A worked example: screening crystals that contain caesium by maximum zone-centre phonon frequency without LO shift

Which of these 11 crystals that contain caesium has a maximum zone-centre phonon frequency without LO shift of 992.75 cm⁻¹, to within 50.00 cm⁻¹? To find out, we calculate the maximum zone-centre phonon frequency without LO shift for one candidate at a time, using PBEsol in VASP. The table below lists the mean atomic mass of each candidate, which is already known:

```
candidate,mean atomic mass (u)
CsRbGe2Br6 (Pm),84.31
CsYO2 (P6_3/mmc),63.45
CsNO3 (R3m),38.98
CsLiH2O2 (Pm),28.98
CsCrS2 (R-3m),62.26
CsCl (CsCl type),84.18
Cs2TiBr3Cl3 (R3m),73.31
CsSbF6 (R-3),46.08
Cs2BrClO6 (Cm),47.72
CsAlMo2O8 (P-3m1),39.98
Cs2PdI6 (Fm-3m),125.96
```

Let us use what is already known about crystals that contain caesium. For these crystals, earlier results show that a higher mean atomic mass mostly comes with a lower maximum zone-centre phonon frequency without LO shift, and this helps us decide which candidate to try.

The first candidate is CsNO3. Its maximum zone-centre phonon frequency without LO shift comes out as 1372.97 cm⁻¹. The result is above the target. Moving to a higher mean atomic mass leads to CsSbF6, whose mean atomic mass is 46.08 u. The calculation gives 631.12 cm⁻¹. A linear estimate from the last two results suggests a mean atomic mass of about 42.62 u. Among the crystals still left, CsAlMo2O8 is nearest, at 39.98 u. Its result is 995.77 cm⁻¹. This lies close enough to 992.75 cm⁻¹, so the search ends with this crystal after three runs.